Our goal is a crystal with an electron affinity of 2.008 eV, within 0.080 eV, among 9 films that contain strontium. With r2SCAN+D3(BJ) in the unnamed code, we calculate one candidate at a time until we find one.

Before starting, we gather the mean nearest-neighbour distance of each candidate from earlier calculations in the following table.

| candidate | crystal structure | film | mean nearest-neighbour distance (Å) |
|---|---|---|---|
| SrCaSbI(110) | P4/mmm | 16.5 Å | 3.1832 |
| SrAgBiSe3(010) | P2_1/m | 6.3 Å | 2.7222 |
| SrCaO4(100) | I422 | 12.1 Å | 1.8222 |
| Sr2SnO4(110) | Cmce | 10.4 Å | 2.1357 |
| Sr2HfSnO6(100) | I4/m | 8.5 Å | 2.1030 |
| Sr5TeSe4(001) | I4/m | 6.3 Å | 3.0948 |
| RbSrCO3F(11-20) | P-6m2 | 10.5 Å | 1.8385 |
| SrO2(100) | Cmcm | 10.3 Å | 1.8200 |
| Sr2N(11-20) | R-3m | 7.6 Å | 2.3741 |

Among films that contain strontium, earlier results show that the electron affinity is mostly larger when the mean nearest-neighbour distance is larger, which gives us a sensible order in which to test the candidates.

The calculation for SrCaO4(100), our first candidate, yields 1.040 eV. That falls short of the target, so we move to Sr2N(11-20), which has a larger mean nearest-neighbour distance of 2.3741 Å. The calculation gives 1.953 eV. This matches the target of 2.008 eV, so the search stops after two runs.